At which strain along [0001] under uniaxial stress does the volume per atom of Co6NiPt (P-6m2) reach 11.450 Å³, within 0.010 Å³? I answer this with SevenNet-l3i5 calculations in SevenNet 0.13.0. Calculations can be run at -1.6, -0.8, 0, +0.8 and +1.6 %, but not at values in between or beyond these.

The first run, at 0 %, gives 11.507 Å³. At this point the result was too high. It is known that stretching a crystal usually gives it more volume, so the next run used -1.6 % and gave 11.406 Å³. A linear estimate from the last two runs puts the target near -0.90 %, so I run at -0.8 %, the closest setting available. It gives 11.455 Å³. At -0.8 %, the result is 11.455 Å³, which meets the target. The search took three runs.